This section determines the biaxial strain in the (0001) plane at which WTeSe (P6_3mc) attains a volume per atom of 21.565 Å³, within 0.050 Å³, using PBE+D3(BJ) calculations carried out in GPAW. Calculations are available at -1.5, -0.75, 0, +0.75 and +1.5 % and at no other settings.

A first calculation is made at 0 % and returns 21.802 Å³.
The value so far is too high. Since stretching a crystal usually gives it more volume, the next setting is −0.75 %, which gives 21.542 Å³.
Here the result agrees with the target of 21.565 Å³ to within the tolerance, and the search closes after two runs.
Between the calculated points, interpolation gives about −0.684 % as the setting for exactly 21.565 Å³.